### Finding the pressure at which TiN (rock salt) reaches a target density

For TiN (rock salt), which pressure brings the density to 5.480 g/cm³? We accept a result within 0.008 g/cm³. Calculations are done with MEAM, using LAMMPS 22 Jul 2025. Only 0, 2.5, 5, 7.5 and 10 GPa can be used as settings.

We start at 10 GPa. The result is 5.516 g/cm³. We try 7.5 GPa next, because the value is too high and pressure raises the density. The run gives 5.475 g/cm³. The tolerance is met, and no further run is needed. An exact value of 5.480 g/cm³ would need about 7.80 GPa, by interpolation between the runs.